The goal is to find, among 12 films that contain indium, a crystal whose surface energy is 0.93 J/m² to within 0.04 J/m². The surface energy was computed with PBE in the unnamed plane-wave code, candidate by candidate. Here is the mean nearest-neighbour distance for each candidate, taken from earlier calculations:

```
candidate,crystal structure,film,mean nearest-neighbour distance (Å)
In2BSb2P(11-20),P3m1,8.4 Å,2.4259
AlGaInBSb4(010),Cm,10.7 Å,2.4988
In2Au(110),antifluorite,7.1 Å,2.8767
ScAl2InO6(001),P2_1/c,7.7 Å,1.8532
GaInSbAs(11-20),R3m,6.6 Å,2.6094
GaIn3As4(11-20),R3m,10.8 Å,2.5907
Ga3InN4(010),Cm,6.6 Å,1.9274
Sc2InN3(010),Immm,9.2 Å,2.2310
GaInSbP(11-20),R3m,8.6 Å,2.5322
Al3GaInAs5(11-20),R3m,4.1 Å,2.4417
AlIn2SbP2(100),I4mm,7.4 Å,2.5249
Al3InSb2P2(010),Cm,8.4 Å,2.4647
```

Among films that contain indium, the earlier data show mean nearest-neighbour distance and surface energy mostly moving in opposite directions: a larger mean nearest-neighbour distance usually means a lower surface energy. The choice of candidates follows that.

The first candidate is ScAl2InO6(001), and its surface energy comes out at 1.25 J/m².

That's above the target. Next is Sc2InN3(010), whose mean nearest-neighbour distance is larger at 2.2310 Å, and it gives 0.94 J/m².

This one meets the target of 0.93 J/m², so the search ends here after two runs.